At which strain along a shortest lattice vector under uniaxial stress does MoSeS (single layer) have a band gap of 1.119 eV, within 0.010 eV? This is determined with GFN1-xTB calculations in tblite 0.8.0. Permitted settings for the runs are 0, +1.2, +2.4 and +3.6 %. Intermediate values are not available.

The first run, at 0 %, gives 1.234 eV.

The first run already used a setting at the end of the range, and its value came out too high. That leaves only the settings on one side of it, so the next run uses +1.2 %. It gives 1.165 eV.

A linear estimate from the last two runs puts the target at about +2.0 %. The run at +2.4 %, the closest setting, gives 1.092 eV.

Look at +1.2 % and +2.4 %. No other setting lies between them. The target of 1.119 eV falls between their results. But both results miss the tolerance. So the search ends with +2.4 % as the closest, at 1.092 eV. Drawing a straight line between the two results gives about +2.0 %.